### Dependence of the formation energy of Fe2SiGe (P-6m2) on share of Ge replaced by Sn

The aim is to find the share of Ge replaced by Sn for which Fe2SiGe (P-6m2) has a formation energy of −0.2893 eV/atom, to within 0.0070 eV/atom. Calculations with PBEsol, carried out in GPAW, serve this purpose. Only the settings 0, 33.3, 66.7 and 100 % are accessible to calculation.

The starting point is 66.7 %, which gives −0.2590 eV/atom. This value is too high, and a single run does not indicate in which direction to proceed. A second run is therefore made at 33.3 %, giving −0.2687 eV/atom. The direction of the last step was correct, but its size was insufficient, so a run at 0 %, beyond the previous setting, follows. It gives −0.3058 eV/atom. Although the results for the adjacent settings 0 % and 33.3 % enclose the target of −0.2893 eV/atom, both lie outside the tolerance. Of the two, 0 % gives the closer value, −0.3058 eV/atom. On a linear interpolation the target would be reached at about 15 %.

The runs described above are listed in the following table in the order in which they were carried out.

| share replaced (%) | formation energy (eV/atom) |
|---|---|
| 66.7 | −0.2590 |
| 33.3 | −0.2687 |
| 0 | −0.3058 |